Finding a crystal with the right density among crystals of space group P4mm that contain phosphorus

Which of these 10 crystals of space group P4mm that contain phosphorus has a density of 6.5 g/cm³? We accept anything within 0.2 g/cm³ and check candidates one by one with PBEsol calculations in SIESTA. The table below gives the mean atomic mass of each candidate, which we know in advance.

| candidate | mean atomic mass (u) |
|---|---|
| Hf2Si2PI | 95.17 |
| NaAsPI | 63.95 |
| TaNbP2O10 | 35.41 |
| Li2Fe2AsP | 38.58 |
| Hf2Sn2PI | 125.38 |
| BaPd2SbP | 100.58 |
| Na2Mn2AsP | 43.63 |
| Li2Mn2AsP | 38.28 |
| NaTi2PC | 32.34 |
| Zn2PbAsP | 88.77 |

Earlier results give a useful rule for crystals of space group P4mm that contain phosphorus: where the mean atomic mass is higher, the density is mostly higher as well. We let this guide the choice.

1. We begin with NaTi2PC. The calculation gives 2.9 g/cm³.
2. This is below the target. The next crystal is Zn2PbAsP, whose mean atomic mass of 88.77 u is higher. It gives 6.4 g/cm³.

That matches the target of 6.5 g/cm³, and we can stop after two runs.